Band gap of GaAgTe2 (I-42d) as a function of pressure

The aim is to find the pressure for which GaAgTe2 (I-42d) has a band gap of 0.99 eV, to within 0.01 eV. Calculations with GLLB-SC, carried out in GPAW, serve this purpose. The crystal structures used in these calculations had previously been relaxed with HSE06. Only the settings 0, 0.5, 1 and 2 GPa are accessible to calculation.

A first calculation is carried out at 0 GPa and returns 0.82 eV.

A result below the target at the outermost setting leaves only one direction open for the search. The calculation proceeds to 1 GPa, which gives 0.90 eV.

A straight line fitted to the last two values meets the target at approximately 2.12 GPa. The run at 2 GPa, the setting closest to this estimate, returns 0.98 eV.

The value falls within the accepted tolerance, which brings the search to an end after three runs.